### Search over biaxial strain in the (0001) plane for a specified minimum direct gap of Al3GaO6 (R3)

At what biaxial strain in the (0001) plane does Al3GaO6 (R3) have a minimum direct gap of 4.3 eV, within 0.1 eV? This is determined by calculation, using PBEsol in VASP. Only the settings -1, 0, +1 and +2 % are available for calculation.

The initial run was made at 0 % and gave 4.9 eV. Too high, and the direction is not yet known, so a second point was taken at −1 %, giving 5.0 eV.

The last step went the wrong way, so the next run was at +2 %, on the other side. It gives 4.3 eV. The result is within tolerance of the target of 4.3 eV, and the search closes here.

For reference, all runs are tabulated below in chronological order.

```
strain (%)	minimum direct gap (eV)
0	4.9
-1	5.0
2	4.3
```